Runs with r2SCAN in VASP 6.6.1 are used to find the biaxial strain in the (001) plane at which ZrHf3O8 (P-4m2) reaches a minimum direct gap of 4.984 eV. A deviation of up to 0.020 eV is accepted. The runs are limited to -3, -2, -1 and 0 %.

A run at 0 % comes first. It gives 4.954 eV. The first run sat at the edge of the available settings. Its value came out too low. All remaining candidates lie on one side, and −2 % is next. It yields 5.104 eV. Since the target falls between the results at −2 % and 0 %, −1 % comes next. There the value is 5.030 eV. The target of 4.984 eV lies between the results for −1 % and 0 %. Neither result is within the tolerance. The closer one is 0 %, with 4.954 eV. A straight line between the two results reaches the target at about −0.4 %.

The table gives each run in the sequence in which it was done.

| strain (%) | minimum direct gap (eV) |
|---|---|
| 0 | 4.954 |
| −2 | 5.104 |
| −1 | 5.030 |